### Finding the biaxial strain in the (10-10) plane that gives SiC (wurtzite) the wanted volume per atom

The question here is at which biaxial strain in the (10-10) plane the volume per atom of SiC (wurtzite) reaches 10.522 Å³, within 0.020 Å³. We answer it with PBEsol calculations in GPAW 26.7.0. Runs can only be done at the following settings: -0.8, 0, +0.8 and +1.6 %.

Our first run is at 0 %, with a result of 10.395 Å³. The value so far is too low. Since stretching a crystal usually gives it more volume, the next setting to try is +1.6 %, and it gives 10.675 Å³. A linear estimate from the last two runs gives about +0.73 %. The nearest setting we can use is +0.8 %, and it gives 10.534 Å³. That lands within the tolerance, so we are done after three runs.